How we picked a crystal by its electron affinity from films that contain rubidium

Among 14 films that contain rubidium, we looked for a crystal whose electron affinity came to 5.12 eV, to within 0.20 eV, running PBE in GPAW for one candidate at a time. Here is the band gap for each candidate, as known from earlier calculations.

| candidate | crystal structure | film | band gap (eV) |
|---|---|---|---|
| CsRbSnBr6(110) | F-43m | 15.7 Å | 1.50 |
| Rb2SnF6(11-20) | P-3m1 | 9.3 Å | 4.92 |
| Rb2TeCl6(111) | Fm-3m | 6.1 Å | 2.76 |
| RbKH2(11-20) | R-3m | 4.1 Å | 2.44 |
| RbH(001) | rock salt | 12.1 Å | 2.91 |
| Cs2RbKI4(11-20) | – | 11 Å, K at the surface | 3.43 |
| RbAuBr3(010) | C2/m | 7.5 Å | 1.23 |
| Cs3RbK2Au6Se6(010) | – | 11 Å, K at the surface | 1.51 |
| Rb2KScH6(110) | Fm-3m | 6.5 Å | 3.02 |
| CsRbLu2Se4(010) | C2/m | 4.2 Å | 2.49 |
| RbBH4(001) | F-43m | 10.4 Å | 5.61 |
| RbKCl2(110) | – | 9 Å, Rb at the surface | 4.28 |
| RbKY2F8(11-20) | – | 8 Å, Rb at the surface | 6.38 |
| RbAlF4(100) | P4/mbm | 10.4 Å | 5.96 |

We relied on a trend from earlier results for films that contain rubidium: a larger band gap mostly came with a smaller electron affinity.

We started with Rb2TeCl6(111), which gave 3.47 eV.

The value was too low. Next came RbAuBr3(010), a crystal with a smaller band gap (1.23 eV), and it gave 5.28 eV.

So this was the crystal we had been looking for.